The question is which of 8 crystals that contain tantalum has a degree of spin polarisation near the Fermi level of 23.13 %, within 3.00 %. The degree of spin polarisation near the Fermi level is calculated one candidate at a time with SCAN in VASP 6.6.1. Before these calculations, all structures had been relaxed with PBEsol.

Each candidate's mean atomic mass is already known. The table below shows these values.

| candidate | structure | mean atomic mass (u) |
|---|---|---|
| Sr2TaRuO6 | P4/mmm | 55 |
| TaRuPb2O6 | P4/mmm | 79 |
| TaVSe5 | I4mm | 90 |
| TaNbCo4 | F-43m | 85 |
| TiTaN2O | Fmmm | 55 |
| Ta2VRu3Si3 | Amm2 | 89 |
| TaMnSi2Pb2 | C2/m | 118 |
| TiTaO4 | Cmmm | 49 |

Earlier results for crystals that contain tantalum show that those with a higher mean atomic mass mostly have a lower degree of spin polarisation near the Fermi level. This trend guides the choice of candidates.

Candidate one is TiTaO4. Its calculated degree of spin polarisation near the Fermi level is 71.00 %.

The target is lower than this result. A candidate with a higher mean atomic mass is therefore chosen. TaNbCo4, at 85 u, gives 28.71 %.

The target is estimated at a mean atomic mass of about 90 u by a straight line through the last two points, and TaVSe5, with 90 u, is the closest remaining choice. It gives 60.73 %.

For TaVSe5, the result went the wrong way. The mean atomic mass alone does not determine the outcome. To bring the result down, TaMnSi2Pb2 is calculated next, with a higher mean atomic mass of 118 u. It gives 25.13 %.

This is the crystal that was looked for. No further candidates need to be checked.